For InAlN2 (P3m1), the strain along [0001] under uniaxial stress is varied until the minimum direct gap comes within 0.02 eV of 0.50 eV, with each setting calculated in Quantum ESPRESSO 7.5 at the PBEsol level. Calculations can be performed only at -3, -1.5, 0, +1.5 and +3 %.

Starting at 0 %, the first result is 0.61 eV. The value obtained so far lies above the target. To determine the direction in which to proceed, a run at −3 % is added, and 0.79 eV is obtained. From a linear estimate based on the last two results, the target is expected near +1.8 %. The closest setting that can be used is +1.5 %, where 0.50 eV is obtained. The target is thereby met within the tolerance, so no further runs are made.